### Which of the crystals of two elements has the wanted minimum direct gap

This search goes through 12 crystals of two elements to find one with a minimum direct gap of 4.778 eV, within 0.100 eV. Candidates are calculated one by one with PBE+D3, using GPAW. The crystal structures were relaxed beforehand with a different method, PBEsol. The mean atomic mass is known for all candidates and is given below.

```
candidate           mean atomic mass (u)
ZnSe (wurtzite)                       72
CaTe (rock salt)                      84
BeTe (zinc blende)                    68
MgSe (zinc blende)                    52
SnO2 (P6_222)                         50
NaBr (rock salt)                      51
MgTe2 (Pa-3)                          93
ZnCl2 (I-42d)                         45
Si3N4 (P31c)                          20
CdTe (zinc blende)                   120
Lu2O3 (P-3m1)                         80
BeO (P4_2/mnm)                        13
```

For crystals of two elements, earlier results give a useful rule: when the mean atomic mass is higher, the minimum direct gap is mostly smaller. The choice below follows this rule. Candidate 1 is MgSe, with a calculated minimum direct gap of 2.561 eV. The result is below the target. The next choice is a crystal with a lower mean atomic mass: BeO, at 13 u. It gives 7.271 eV. Linear estimate: a mean atomic mass of about 34 u. Nearest candidate left: ZnCl2, with 45 u. Result: 4.158 eV. To raise the result, we choose a lower mean atomic mass. The candidate Si3N4 (20 u) gives 4.781 eV. This result is within the tolerance, so this is the crystal being sought.